# Finding the right share of Si replaced by Ge for a target lattice parameter c of SiO2 (P6_3/mmc)

We want to find the share of Si replaced by Ge at which SiO2 (P6_3/mmc) has a lattice parameter c of 8.8200 Å, to within 0.0300 Å. The calculations use LDA in the unnamed code. Only the settings 0, 25, 50, 75 and 100 % can actually be computed here.

Starting at 75 %, we obtain 8.9668 Å.

Too high so far. A second run at 25 %, to learn the direction, gives 8.6764 Å.

A straight line through the last two runs reaches the target at about 50 %. The nearest available setting is 50 %, and it gives 8.8017 Å.

That is within the tolerance, so the search ends here after three runs.